# Finding the biaxial strain in the (001) plane that gives In4BP5 (Cm) its target volume per atom

Goal: find the biaxial strain in the (001) plane at which the volume per atom of In4BP5 (Cm) reaches 22.34 Å³, within 0.06 Å³. We run PBE calculations in VASP. We can run the calculations only at -2, -1, 0, +1 and +2 %.

The run at 0 % gives 22.88 Å³. So far the value is too high, and stretching a crystal usually gives it more volume. This points to −1 % as the next setting. It gives 22.59 Å³.

The linear estimate from the last two runs points to −1.9 %. We run at −2 %, the closest setting we have, and get 22.31 Å³. That lies close enough to 22.34 Å³, and the search ends after three runs.